We searched for the strain along [11-20] under uniaxial stress that brings the Fermi velocity of LiAg (P3m1) to 9.80 ×10⁵ m/s within 0.01 ×10⁵ m/s, calculating each setting with WC in SIESTA 5.4.2. Calculations are available only at 0, +1, +2 and +3 %, so the answer is limited to these settings.

At +1 %, the starting point, the result is 9.75 ×10⁵ m/s. This is too low, and since one run does not show which way to go, we made a second run at 0 %, which gives 9.80 ×10⁵ m/s. The target, 9.80 ×10⁵ m/s, is thus reached within the tolerance after two runs, and the search ends.